The aim was to identify the pressure at which Mg2Co3Cu3C2 (P-4m2) has a lattice parameter c of 7.509 Å, within 0.005 Å. To this end, r2SCAN calculations were carried out with VASP. Only the settings 0, 2.5, 5 and 7.5 GPa could be sampled in the calculations.

The first calculation, performed at 5 GPa, yielded 7.538 Å. The value obtained so far was too high. Since pressure usually shortens the lattice parameters, the search moved to 7.5 GPa, which gave 7.508 Å. The target of 7.509 Å is thus met within the tolerance, and the search was concluded after two runs.